**Searching crystals of space group P-6m2 for a target elastic constant C11**

Using PET-OMAD-S in UPET 0.3.1, the elastic constant C11 was computed candidate by candidate to find, among 13 crystals of space group P-6m2, one at 583.0 GPa within 20.0 GPa. For each candidate, the formation energy had been obtained in earlier calculations. These values are shown below.

```
candidate  formation energy (eV/atom)
HfTaCu2                         0.237
TiTaCu2                         0.172
TaNbIr6                        -0.659
Mo2AsP                         -0.529
ZrTaCu2                         0.226
ZrHfTiN3                       -1.868
TaVN2                          -1.327
ZrHfNb2N4                      -1.628
TaNb2CN2                       -1.032
TiNbAlC                        -0.689
ZrAlWC                         -0.407
Zn3TlAs2P                      -0.016
Cs2GeCS                         0.267
```

The selection relied on a trend observed earlier for crystals of space group P-6m2: where the formation energy was higher, the elastic constant C11 was mostly lower.

We began with TiTaCu2, which gave 150.1 GPa. The result fell short of the target, so a candidate with a lower formation energy was calculated next. For TaVN2, with -1.327 eV/atom, the result was 576.9 GPa. This crystal was accordingly the one sought, and no further candidates were examined after two runs.